At what share of Ti replaced by Zr is the electronic permittivity of MgTi2O5 (Cmcm) 4.0, to within 0.1? We find out with PBEsol calculations in the unnamed code. Runs are possible only at 25, 50, 75 and 100 %.

At 75 %, the first result is 4.3.

The value lies above the target, and a single point gives no direction. We therefore try 100 % and get 4.0.

That is within the tolerance. The search ends after two runs.